Calculations with PBEsol in VASP 6.6.1 determine at which share of P replaced by Sb the lattice parameter a of BP (wurtzite) comes to 3.5175 Å within 0.0300 Å. The available settings are limited to 0, 16.7, 66.7, 83.3 and 100 %.

Our starting point is 83.3 %, with a result of 3.5978 Å. The value exceeds the target. To find the direction, we run a second calculation at 66.7 %, which gives 3.5093 Å.

This satisfies the tolerance, and the search concludes. Interpolation between the runs gives about 68.2 % as the setting for exactly 3.5175 Å.